### Finding a specified minimum direct gap among crystals that contain aluminium

We look for a crystal among 16 crystals that contain aluminium whose minimum direct gap is 1.16 eV, to within 0.10 eV. Each candidate is calculated separately with PBEsol, using VASP.

The following table gives, for each candidate, the formation energy as found in earlier calculations.

```
candidate    structure  formation energy (eV/atom)
Al2GaP2N          Imm2                      −0.502
Al2GaAsN4           Pm                      −0.608
CaLaAlO4          I4mm                      −3.317
ScNb2AlO8         C222                      −3.006
LaLuScAlO6          R3                      −3.345
AlGaS3              Cm                      −0.836
Al7Sb2As2P3        R3m                      −0.344
YSc2AlN4            Pm                      −1.659
AlGa3Sb4            Cm                      −0.115
AlGa3SbAs3          Pm                      −0.268
Al3Ga2Sb5         Imm2                      −0.112
Ga3AlAs4          Amm2                      −0.337
La2AlGaO6          R-3                      −3.129
Al5InN6         P4/mmm                      −1.020
VAlO4             Cmmm                      −2.609
ScAlIn2N4          R3m                      −0.709
```

The choice is guided by earlier results for crystals that contain aluminium. In those, crystals with a higher formation energy mostly show a smaller minimum direct gap.

For LaLuScAlO6, the first candidate, the minimum direct gap is 3.78 eV.

Since we are above the target, we move to a higher formation energy. Al5InN6, at −1.020 eV/atom, gives 3.43 eV.

That is too high, so a crystal with a higher formation energy is next: AlGa3Sb4, with a formation energy of −0.115 eV/atom. It gives 0.20 eV.

The last two results, on a straight line, point to a formation energy of roughly −0.384 eV/atom. Among those left, Al7Sb2As2P3 is closest (−0.344 eV/atom). Result: 0.65 eV.

Linear estimate from the last two points: a formation energy of about −0.604 eV/atom. The closest remaining candidate is Al2GaAsN4, at −0.608 eV/atom, and it yields 1.19 eV.

That meets the target of 1.16 eV, so the search stops with this crystal.